### Transverse speed of sound across crystals that contain tin: finding a suitable candidate

This search covers 11 crystals that contain tin. The goal is a transverse speed of sound of 2.269 km/s within 0.100 km/s, and candidates are calculated one after another using PET-MAD-S 1.6 in UPET 0.3.1.

The candidates and their known mean atomic mass are listed below.

| candidate | structure | mean atomic mass (u) |
|---|---|---|
| MgCdSn3Se5 | Cm | 88.77 |
| InCu4Sn | F-43m | 81.29 |
| SiGeSn2 | C222 | 84.53 |
| CaLaSn | P6_3/mmc | 99.23 |
| Cu3Au5Sn8 | P2/m | 132.82 |
| Si22SnC | Amm2 | 31.19 |
| ZnSnAs2 | I-42d | 83.48 |
| Si3SnC4 | Pmm2 | 31.38 |
| InAuPd2Sn | P3m1 | 128.67 |
| SiGe3Sn2 | Cmc2_1 | 80.57 |
| Cu2AgAu3Sn2 | Pm | 132.91 |

In earlier results for crystals that contain tin, candidates with a higher mean atomic mass mostly showed a lower transverse speed of sound. That trend guides the selection here. The calculation for Cu3Au5Sn8, our first candidate, returns 1.542 km/s. The result falls short, so we pick InAuPd2Sn, with a lower mean atomic mass of 128.67 u. Its result is 1.617 km/s. Since the value is too low, the next choice is CaLaSn, whose mean atomic mass of 99.23 u is lower. It yields 2.304 km/s. This is close enough to the target, and the search among the candidates ends here after three runs.